# Searching crystals of space group R32 for a target band gap

For 15 crystals of space group R32, SCAN calculations in VASP determine the band gap one crystal at a time until one matches 4.87 eV within 0.20 eV. The crystal structures come from an earlier relaxation with PBEsol. Each candidate comes with a known mean atomic mass, listed below.

| candidate | mean atomic mass (u) |
|---|---|
| LaFe2BiO6 | 56 |
| LaAl2SbO6 | 41 |
| AlGaO3 | 29 |
| ScIn3O6 | 49 |
| KLiTa2O6 | 50 |
| LaRu2SbO6 | 56 |
| ScAlO3 | 24 |
| SrZrAl2O6 | 33 |
| Pb5P | 178 |
| LaYGa2O6 | 46 |
| NbCrWN3 | 62 |
| Fe2Co | 57 |
| KLiBi2O6 | 56 |
| LaTi2PbO6 | 54 |
| Pb5Bi | 207 |

The search draws on a trend from earlier results: crystals of space group R32 with a higher mean atomic mass mostly have a smaller band gap.

For ScIn3O6, the first candidate, the calculation yields 2.74 eV. The result falls short of the target. We pick AlGaO3, with a lower mean atomic mass of 29 u, and obtain 4.81 eV. The result falls within the tolerance of the target, so this crystal is the one sought, found after two runs.